Determination of the biaxial strain in the (001) plane at which Ti2N (rutile) attains a target basal-plane product of resistivity and mean free path

The aim was to find the biaxial strain in the (001) plane for which the basal-plane product of resistivity and mean free path of Ti2N (rutile) equals 19.329 ×10⁻¹⁶ Ω m² to within 0.080 ×10⁻¹⁶ Ω m². To this end, PBEsol calculations were run with the unnamed code. Runs are available at 0, +1.2, +2.4 and +3.6 % only.

Initially, 0 % was used, and 19.039 ×10⁻¹⁶ Ω m² was obtained.

A value below the target was obtained in the first run, which used a setting at one end of the range. The search is therefore continued on the one remaining side, with +1.2 %. The result is 19.340 ×10⁻¹⁶ Ω m². The search was concluded at +1.2 %, where 19.340 ×10⁻¹⁶ Ω m² meets the target of 19.329 ×10⁻¹⁶ Ω m². Altogether, two runs were needed.